# Identifying a crystal of specified Young's modulus among crystals that contain indium

This search examines 12 crystals that contain indium for a Young's modulus of 79.03 GPa, with a tolerance of 7.00 GPa. Each candidate is calculated individually with PBE, using the unnamed code.

Values of the mean nearest-neighbour distance from earlier calculations are listed below for all candidates.

| candidate | structure | mean nearest-neighbour distance (Å) |
|---|---|---|
| GaIn3Sb2As2 | Fmm2 | 2.641 |
| Y2Ga5In | I4/mmm | 3.065 |
| In3AsN2 | I-4m2 | 2.295 |
| ScAlIn4N6 | Cm | 2.075 |
| Ga3In2P5 | C2 | 2.425 |
| Sc4AlInN6 | Cmmm | 2.177 |
| YIn3 | Cu3Au type | 3.290 |
| InBSbP | R3m | 2.209 |
| AlGaIn4N6 | Cm | 2.052 |
| YScInN3 | Imm2 | 2.308 |
| Sc3InB | Pm-3m | 2.538 |
| In2AsP | R3m | 2.607 |

Earlier results for crystals that contain indium show that those with a larger mean nearest-neighbour distance mostly have a lower Young's modulus. This guides the choice of candidates.

1. The search begins with Sc4AlInN6, which gives 331.78 GPa.
2. The value is above the target. A larger mean nearest-neighbour distance is therefore sought, and YIn3 (3.290 Å) is calculated next, giving 65.90 GPa.
3. As the result falls short of the target, the next candidate should have a smaller mean nearest-neighbour distance. Y2Ga5In, at 3.065 Å, is chosen and yields 82.13 GPa.

This result matches the target within the tolerance, so the crystal is the one being looked for. The search required three runs.